## Matching a set value of effective electron mass in a screen of crystals of three elements

The search concerned 9 crystals of three elements. An effective electron mass of 0.23 mₑ, with a tolerance of 0.03 mₑ, was to be found, and the candidates were calculated one at a time at the LDA level with CP2K. The table below gives the band gap of each candidate, as obtained in earlier calculations.

| candidate | band gap (eV) |
|---|---|
| Cd4TeS3 (Pmm2) | 0.30 |
| Ga8Se7S (P3m1) | 0.74 |
| AlB2As3 (I-4m2) | 0.56 |
| ZnCO3 (R-3c) | 3.67 |
| ScAl5N6 (P31m) | 3.84 |
| Al2SeS (P6_3mc) | 1.08 |
| MgSiF6 (P4/mmm) | 1.26 |
| MgHgS2 (R3m) | 0.57 |
| SnSiO4 (F-43m) | 3.22 |

For crystals of three elements, it was found earlier that the effective electron mass is mostly larger where the band gap is larger. This trend is used in selecting candidates.

1. ScAl5N6 was calculated first, yielding an effective electron mass of 0.96 mₑ.
2. The value exceeds the target. Accordingly, MgHgS2, whose band gap is smaller at 0.57 eV, was calculated next and yielded 0.08 mₑ.
3. A linear estimate from the last two results indicated a band gap of about 1.13 eV. The nearest remaining candidate, Al2SeS (1.08 eV), yielded 0.47 mₑ.
4. Drawing a straight line through the previous two results pointed to a band gap of about 0.77 eV. Among those left, Ga8Se7S (0.74 eV) was closest. Its result was 0.12 mₑ.

The search was ended without a match. From the results obtained so far and the rule by which the search was guided, the band gap of the wanted crystal is expected to lie between 0.74 eV and 1.08 eV, but none of the untried candidates falls in that interval. The closest result was obtained for Ga8Se7S, with 0.12 mₑ.